**What thickness of a film with (110) faces brings the minimum direct gap of CuInS2 (I-42d) to a target value**

Which thickness of a film with (110) faces brings the minimum direct gap of CuInS2 (I-42d) to 0.68 eV, give or take 0.03 eV? The calculations below, done with PBE in GPAW, settle it. Runs were only possible at 3.9, 5.9, 7.9 and 9.9 Å, so the answer is limited to those points.

I began at 5.9 Å and got 0.91 eV. That is too high, and one run doesn't show which way to go, so the second run is at 9.9 Å. It gives 0.59 eV. Between 5.9 Å and 9.9 Å the target is crossed, so 7.9 Å comes next. That gives 0.66 eV. That is within tolerance of the target, so the search stops here.